Matching a required substitution energy among silver-doped crystals

Which of 10 silver-doped crystals reaches a substitution energy of 9.9 eV, within 0.1 eV? Candidates are calculated one after another with SevenNet-0 in SevenNet. Earlier calculations give the distance to the site's neighbours for each candidate:

| candidate | crystal structure | defect | mean distance to neighbours (Å) |
|---|---|---|---|
| Nb3Au2 | I4/mmm | Ag-doped, cell of 25 atoms | 3.0577 |
| LiGa2Ru | Heusler | Ag-doped, cell of 32 atoms | 2.7012 |
| In | bcc | Ag-doped, cell of 32 atoms | 3.0449 |
| TiSiO4 | Cmmm | Ag-doped, cell of 24 atoms | 2.1280 |
| Sr2AlGa3Au4 | C222 | Ag-doped, cell of 30 atoms | 2.6977 |
| Mg | hcp | Ag-doped, cell of 36 atoms | 3.1158 |
| MnPt3 | Cu3Au type | Ag-doped, cell of 32 atoms | 2.8283 |
| ZnHgC2O6 | R-3 | Ag-doped, cell of 40 atoms | 2.4109 |
| Zn6TeSeS4 | R3 | Ag-doped, cell of 24 atoms | 2.5885 |
| In3Pd2 | P-3m1 | Ag-doped, cell of 30 atoms | 2.9884 |

Among silver-doped crystals, a larger distance to the site's neighbours has mostly gone with a lower substitution energy in earlier results. The search uses this to choose candidates. First run: Ag-doped MnPt3, giving 1.2 eV. The value is too low. Ag-doped ZnHgC2O6, whose distance to the site's neighbours is smaller at 2.4109 Å, gives 0.5 eV. For Ag-doped ZnHgC2O6, the result departs from the target despite its distance to the site's neighbours. The search goes on. Ag-doped TiSiO4 follows, chosen for its smaller distance to the site's neighbours of 2.1280 Å. Result: 9.9 eV. With this result inside the tolerance, this crystal is the answer. The search ends.